This section determines the biaxial strain in the (11-20) plane at which Al2AsP (P3m1) attains a volume per atom of 21.056 Å³, with a tolerance of 0.050 Å³. All runs use SevenNet-0 in SevenNet. Runs are possible at -4.5, -3, -1.5 and 0 % and at no other setting.

The first run, at 0 %, gives 22.142 Å³. The current value is too high. Since stretching a crystal usually gives it more volume, the setting should move accordingly. The next run uses -1.5 %. Its value is 21.767 Å³. By a linear estimate, the target lies at about -4.3 %. The closest setting we can use is -4.5 %, which gives 21.051 Å³. This lies within the tolerance. The search ends here.